Which of 8 crystals that contain lead has a mean nearest-neighbour distance of 2.63 Å, within 0.02 Å? The mean nearest-neighbour distance is calculated for one candidate at a time, with rev-vdW-DF2 in VASP 6.6.1.

Each candidate's mean atomic mass is known beforehand, as listed below.

```
candidate    structure  mean atomic mass (u)
MgPbF4          Pmn2_1                 51.25
HgPbS2            P3m1                117.98
GePbCS             R3m                 80.98
CoPbH3            Cmcm                 53.83
CdPbO2            C2/m                 87.90
GaPbTe            R-3m                134.84
Ge2Sn3Pb3C4       P3m1                 97.59
HgPbS2           P-6m2                117.98
```

Earlier results for crystals that contain lead suggest a rule. A higher mean atomic mass mostly comes with a larger mean nearest-neighbour distance. Candidates were chosen with this in mind. The first candidate is Ge2Sn3Pb3C4. Its mean nearest-neighbour distance is 2.31 Å. The result is below the target. So the next candidate has a higher mean atomic mass: HgPbS2 (P3m1), at 117.98 u. It gives 2.64 Å. This crystal is the one sought. The search needed two runs in total.